# Selecting from crystals that contain iron on the basis of net spin moment per atom

Which of 13 crystals that contain iron has a net spin moment per atom of 0.471 μB, within 0.060 μB? The net spin moment per atom is calculated with LDA in VASP for one candidate at a time. The crystal structures had been relaxed with PBE before these calculations. Listed below is the density of states near the Fermi level of each candidate, taken from earlier calculations.

```
candidate	structure	DOS within 0.2 eV of the Fermi level (states/eV per atom)
MnFe2CoNi2	P2/m	0.93
MnCr2Fe	P4/mmm	1.51
FeNi3	Pmmn	0.94
FeGe	P2_13	0.95
Mn2FeSiC	P4/mmm	0.91
FeNi2SbO6	R3	0.51
Mn3Fe5	Im-3m	1.37
Ta2MnFe	P4/mmm	0.71
FeBC	P6_3mc	0.60
FeCoPd2	Pmmm	1.13
MnFe2Co	P2/m	1.57
FeNi3	R-3m	1.34
CrFeTe2	Imm2	0.98
```

For crystals that contain iron, earlier results indicate that the net spin moment per atom is mostly larger where the density of states near the Fermi level is higher. The search uses this as a guide.

The search starts with CrFeTe2, which gives 1.447 μB. With the result above the target, FeNi2SbO6 is chosen for its lower density of states near the Fermi level of 0.51 states/eV per atom. It gives 0.503 μB. With 0.503 μB, FeNi2SbO6 meets the target, after two runs.